The task is to find the biaxial strain in the (0001) plane at which Sn3Se5S (P3m1) has a density of 6.05 g/cm³, to within 0.01 g/cm³, using calculations with SevenNet-0+D3(BJ) in SevenNet. The set of possible settings is fixed: runs can be made at -2, -1, 0, +1 and +2 %, but not at any other value.

As a starting point we take 0 %, and the result is 5.94 g/cm³. Since the value is too low and stretching a crystal usually lowers its density, there is no need to test settings on the other side. The next run, at -1 %, produces 5.99 g/cm³.

If we draw a straight line through the two most recent results, it meets the target near -2.2 %. We therefore run at -2 %, the closest setting we can use, and get 6.05 g/cm³. The result is within the accepted tolerance, so we can stop.

For reference, all of these runs are collected in the following table in the order they were made.

```
strain (%)  density (g/cm³)
0                      5.94
-1                     5.99
-2                     6.05
```